The aim was to find which of 12 crystals that contain phosphorus had a band gap of 0.249 eV, within 0.050 eV. The band gap was calculated with PBE in GPAW for one candidate at a time. The calculations used structures that had previously been relaxed with PBEsol.

The mean atomic mass of each candidate was already known and is listed in the following table.

| candidate | mean atomic mass (u) |
|---|---|
| Ga4SbP3 (P-43m) | 62 |
| AlIn2Sb2P (I-4m2) | 89 |
| AlIn3As3P (Pm) | 78 |
| Al3Ga3Sb5P (Cm) | 77 |
| BPSe4 (I-4) | 60 |
| Ga3AsP2 (Imm2) | 58 |
| Ga4In2As3P3 (P1) | 69 |
| Ga2InP3 (Cm) | 58 |
| InCuPI (I2_12_12_1) | 84 |
| Sn2AsP (P4/mmm) | 86 |
| In3SbP2 (I-4m2) | 88 |
| GaIn2SbAsP (Pm) | 88 |

For crystals that contain phosphorus, previous results indicated that the mean atomic mass and the band gap mostly moved in opposite directions, those with a higher mean atomic mass having a smaller band gap. This informed the selection.

Al3Ga3Sb5P was calculated first, and its band gap was found to be 0.389 eV. The value lay above the target, so the search moved to a higher mean atomic mass. For AlIn3As3P, with 78 u, the calculation gave 0.393 eV. The value for AlIn3As3P departed from the target rather than approaching it, indicating that factors other than the mean atomic mass were involved. Being too high, the result led to the choice of InCuPI, a crystal with a higher mean atomic mass of 84 u, which yielded 0.244 eV. The value agreed with the target of 0.249 eV, so this crystal was taken as the one sought.